Which of these 11 films with (100) faces that contain platinum has a net spin moment per atom of 0.262 μB, within 0.060 μB? We calculate the net spin moment per atom one candidate at a time with PBEsol in VASP.

From previous calculations we know the mean nearest-neighbour distance for every candidate. Here they are:

```
candidate       crystal structure                     film  mean nearest-neighbour distance (Å)
Fe3Ni2Pt(100)                C2/m                    3.8 Å                                2.381
CoNiPt(100)                P4/nmm                    6.6 Å                                2.414
Fe2PdPt(100)               I4/mmm                    3.8 Å                                2.538
NiPdPt3(100)                    –   8 Å, Ni at the surface                                2.575
Zr3TiZnPt(100)                  –  11 Å, Ti at the surface                                2.697
FeNi3Pt(100)                    –   7 Å, Pt at the surface                                2.423
PdPt3Ru(100)                    –   8 Å, Ru at the surface                                2.621
Co2NiPt3(100)                C2/m                   19.6 Å                                2.565
AlCo2Pt(100)               I4/mmm                    3.6 Å                                2.409
Ni4Pt(100)                   C2/m                    3.6 Å                                2.395
FeCoPt(100)                  Imm2                    6.6 Å                                2.450
```

We lean on earlier results for films with (100) faces that contain platinum, in which a larger mean nearest-neighbour distance mostly goes together with a smaller net spin moment per atom.

Starting with Ni4Pt(100), we get a net spin moment per atom of 0.640 μB. To bring the value down to the target, we chose a crystal with a larger mean nearest-neighbour distance, namely FeCoPt(100) at 2.450 Å. The result is 1.679 μB. The result for FeCoPt(100) moved away from the target, against the rule of thumb, so the mean nearest-neighbour distance is not all that matters. We carry on with the search. To bring the value down to the target, we chose a crystal with a larger mean nearest-neighbour distance, namely Zr3TiZnPt(100) at 2.697 Å. The result is 0.144 μB. The value is too low, so we went for PdPt3Ru(100), which has a smaller mean nearest-neighbour distance of 2.621 Å. It gives 0.262 μB. The search ends with PdPt3Ru(100), whose result of 0.262 μB meets the target. In all, it needed four runs.